This search looked for a crystal among 11 crystals of space group I-4m2 that contain sulfur whose minimum direct gap was 1.12 eV to within 0.07 eV. Each candidate was calculated separately with LDA in SIESTA. For each candidate, volume per atom was available from earlier calculations and is shown here.

```
candidate   volume per atom (Å³)
Al2CuAsS2                  19.25
Mg2CdHg2S5                 23.81
MgZn2SeS2                  20.73
Be5SeS4                    14.18
MgScS2I                    25.49
LiZnAgS2                   16.23
LiBeAgS2                   14.41
Cd5SeS4                    24.73
ZnCd2SeS2                  23.31
Cd5TeSe2S2                 27.08
Cd3Hg2S5                   24.39
```

In earlier results for crystals of space group I-4m2 that contain sulfur, a smaller minimum direct gap was mostly found where the volume per atom was larger. This trend guided the search. Starting with Cd3Hg2S5, the result was 0.43 eV. Being too low, the value called for a crystal with a smaller volume per atom. MgZn2SeS2, at 20.73 Å³, was chosen and gave 2.14 eV. A straight line through the last two results put the target at a volume per atom of about 22.91 Å³. Of the remaining candidates, ZnCd2SeS2 came nearest, with 23.31 Å³, and it gave 1.09 eV. With a result within the tolerance around the target of 1.12 eV, this crystal was taken as the match after three runs.